At what biaxial strain in the (10-10) plane does the mean nearest-neighbour distance of In2SbP (P3m1) reach 2.593 Å, to within 0.003 Å? We answer this with calculations using PBEsol in GPAW. The runs are restricted to -3.6, -2.4, -1.2 and 0 %, and no other settings can be used.

We start at -2.4 %, which gives 2.588 Å. At this stage the value is too low. We know that stretching a crystal usually moves its atoms apart, so we move to -1.2 % and obtain 2.601 Å. The search ends without a match. Settings -2.4 % and -1.2 % are neighbours and their results lie on either side of 2.593 Å, but both miss the tolerance. Of the two, -2.4 % comes closest with 2.588 Å. Joining the two results with a straight line gives an estimate of about -1.9 % for the target.